The task is to find the share of S replaced by Te at which the mean nearest-neighbour distance of CdHgSeS (R3m) reaches 2.607 Å, within 0.005 Å. This is answered by calculations with PBEsol in VASP 6.6.1. The settings for which runs can be made are limited to 0, 25, 50, 75 and 100 %. Values between or beyond these cannot be calculated.

A first run is made at 25 %. It gives 2.595 Å. As the value falls short of the target and one point gives no direction, a second calculation is carried out at 75 %. It yields 2.648 Å. With the target bracketed by the runs at 25 % and 75 %, the next setting is 50 %, which lies in between. It yields 2.618 Å. No available setting meets the target of 2.607 Å. The neighbouring settings 25 % and 50 % bracket it, yet both results fall outside the tolerance. The nearest is 50 %, at 2.618 Å, and linear interpolation between the two places the target at about 38 %.